# A search through crystals that contain silicon for a given volume per atom

There are 12 crystals that contain silicon to choose from. We look for one with a volume per atom of 18.56 Å³, within 0.50 Å³. The volume per atom is calculated with PBE in VASP, one candidate at a time. We already have the mean atomic mass of each candidate. The table shows these values.

\begin{tabular}{lrr}
\hline
candidate & structure & mean atomic mass (u) \\
\hline
Fe7Si4 & P-6m2 & 45.75 \\
Si3Ge & P2/m & 39.22 \\
Dy2FeSi2 & C2/m & 87.40 \\
SiGeSn2O8 & Pm & 38.84 \\
SiGe & Fmmm & 50.36 \\
Co3NiSi8 & Cmmm & 38.35 \\
Hf3TiSi8 & C222 & 67.33 \\
HoFe4Si6 & I-42m & 50.62 \\
HfSi4C5 & Imm2 & 35.09 \\
Tb3Fe2Si7 & Cmmm & 65.42 \\
Zr2TiSi3O12 & P2 & 28.14 \\
SiGe2Sn3 & P3m1 & 88.25 \\
\hline
\end{tabular}

We know something about crystals that contain silicon from earlier results. Their mean atomic mass and volume per atom mostly rise together. So a candidate with a higher mean atomic mass likely has a larger volume per atom.

1. The first candidate is SiGeSn2O8. Its volume per atom comes out as 10.69 Å³.
2. We are below the target. Next is Hf3TiSi8, with a higher mean atomic mass of 67.33 u. Its result is 15.72 Å³.
3. Draw a straight line through the last two points. It meets the target at a mean atomic mass of about 83.42 u. We take Dy2FeSi2, with 87.40 u, which gives 18.86 Å³.

The value agrees with 18.56 Å³ within the tolerance. So this crystal is the one we wanted.